I sought, among 11 crystals of four elements, a crystal with an elastic constant C44 of 57 GPa within 2 GPa. The elastic constant C44 was computed with PET-OMat-S in UPET 0.3.1, one candidate at a time.

I begin with the mean nearest-neighbour distance of the candidates, known from earlier calculations and given in the table below.

<table>
<tr><th>candidate</th><th>mean nearest-neighbour distance (Å)</th></tr>
<tr><td>Zn2HgSe2S (I-4m2)</td><td>2.48</td></tr>
<tr><td>NaBiSeS (R3m)</td><td>2.91</td></tr>
<tr><td>HfNb2WN2 (P4mm)</td><td>2.18</td></tr>
<tr><td>Hg2GeSnAs4 (I-4)</td><td>2.57</td></tr>
<tr><td>LiAl2CuPd4 (R-3m)</td><td>2.61</td></tr>
<tr><td>ZrNb4C2N3 (P-6m2)</td><td>2.25</td></tr>
<tr><td>ScZn2CuSe4 (I-42m)</td><td>2.48</td></tr>
<tr><td>ScRe5Sn2C2 (I4/mmm)</td><td>2.26</td></tr>
<tr><td>YSc2Ga2N5 (R-3m)</td><td>2.24</td></tr>
<tr><td>ScAl2RuO6 (R3)</td><td>1.92</td></tr>
<tr><td>Al2Ga3InP6 (P-4m2)</td><td>2.40</td></tr>
</table>

In earlier results for crystals of four elements, the mean nearest-neighbour distance and the elastic constant C44 have mostly moved in opposite directions, a larger mean nearest-neighbour distance going with a lower elastic constant C44. I follow this trend in picking the next candidate.

A first calculation, for ScAl2RuO6, gives 81 GPa. Too high. The next choice is therefore HfNb2WN2, with a larger mean nearest-neighbour distance of 2.18 Å. Its result is 56 GPa. I stop here, since this crystal meets the target of 57 GPa.